The pressure is sought at which the lattice parameter b of Al2Ru (Fddd) comes to 7.91 Å, to within 0.01 Å. Runs use PBEsol with VASP. Calculations are available only at 0, 2, 4 and 8 GPa.

At 0 GPa, the starting point, the result is 7.98 Å.

The current result is too high, and pressure usually shortens the lattice parameters. The search therefore moves to 4 GPa. This gives 7.91 Å.

This value is close enough to 7.91 Å, so no further runs are needed. Total: two runs.